For 12 crystals of four elements, the question is which one has an effective hole mass of 2.433 mₑ, give or take 0.080 mₑ. The effective hole mass of each candidate is calculated in turn with optB88-vdW in SIESTA 5.4.2. The geometries come from an earlier relaxation with r2SCAN.

Each candidate's band gap comes from earlier calculations and is shown in the following table.

\begin{tabular}{lrr}
\hline
candidate & structure & band gap (eV) \\
\hline
YScInN3 & C2/m & 0.91 \\
Ba3SrCa2O6 & P-62m & 2.67 \\
YScAlN3 & C2/m & 0.38 \\
YScBN3 & C2/m & 0.39 \\
ZrSi2GeO8 & P3 & 4.80 \\
Si2GeSn3O12 & P2 & 2.53 \\
YScGaN3 & C2/m & 0.70 \\
HfSi2GeO8 & P3 & 4.80 \\
TiSi2GeO8 & P3 & 4.28 \\
Y2Sc2InN5 & C2/m & 0.78 \\
Y6ScInN8 & C2/m & 0.53 \\
BaSrPt2O6 & P-6m2 & 1.65 \\
\hline
\end{tabular}

Earlier results for crystals of four elements show that those with a larger band gap mostly have a larger effective hole mass. This guides the choice of candidates. For YScInN3, the first candidate, the result is 0.496 mₑ. That is too low, so a crystal with a larger band gap comes next: ZrSi2GeO8, with 4.80 eV. It gives 2.479 mₑ. That makes it the crystal sought, and the search stops after two runs.